MgTe (P4_2/mnm): setting the density by pressure

At which pressure does the density of MgTe (P4_2/mnm) reach 3.828 g/cm³, within 0.008 g/cm³? We answer this with LDA calculations in VASP 6.6.1. Only the settings 0, 0.5, 1 and 1.5 GPa are available for runs.

The first run, at 1.5 GPa, gives 3.887 g/cm³. So far the result is too high. It is known that pressure raises the density, so 0.5 GPa is the next setting to try. It gives 3.777 g/cm³. A straight line through the last two runs reaches the target at about 0.96 GPa. The nearest available setting is 1 GPa, which gives 3.832 g/cm³. That is close enough to the target of 3.828 g/cm³, and no further runs are needed.